## Finding the thickness of a film with (001) faces that gives LuBi (rock salt) a specified work function

At which thickness of a film with (001) faces does the work function of LuBi (rock salt) come to 4.027 eV, within 0.010 eV? Calculations with r2SCAN, carried out in GPAW 26.7.0, are used to answer this. Calculations can be carried out only at the following settings: 9.2, 12.3, 15.3 and 18.4 Å.

At 9.2 Å, the first calculation yields 3.743 eV. The first run, at the extreme setting, gave a value that was too low, which leaves only one direction open. The run at 15.3 Å comes next and yields 3.978 eV. The change was in the right direction but too small. Moving further, to 18.4 Å, gives 4.033 eV. This result is acceptable within the tolerance, which ends the search.